**Finding the biaxial strain in the (001) plane that gives ZrTiO4 (Cmmm) the mean nearest-neighbour distance we want**

For ZrTiO4 (Cmmm), we look for the biaxial strain in the (001) plane that brings the mean nearest-neighbour distance to 1.969 Å, within 0.001 Å. Each run uses PET-OMAD-S+D3(BJ) in UPET 0.3.1. The settings we can actually compute are -1, -0.5, 0, +0.5 and +1 %, and that is the full list.

We begin with 0 %, which gives 1.974 Å. Right now we are too high. Here the physics helps: stretching a crystal usually moves its atoms apart. That points us to −0.5 %, which gives 1.969 Å. We are within the tolerance now, so we can stop. In total it takes two runs.